**Adjusting the minimum direct gap of Zn4SeS3 (P3m1) by strain along [0001] under uniaxial stress**

Calculations with HSE06@PBE in GPAW are carried out at several settings of strain along [0001] under uniaxial stress in order to determine where the minimum direct gap of Zn4SeS3 (P3m1) reaches 3.00 eV, within 0.01 eV. Prior to these calculations, all structures were relaxed with LDA. The set of admissible settings is restricted to -1, 0, +1 and +2 %.

An initial calculation at 0 % yields 2.93 eV.

Being below the target, this result calls for a second run to show the direction of change. At -1 %, the value is 3.00 eV.

This result is within the tolerance, and the search ends after two runs.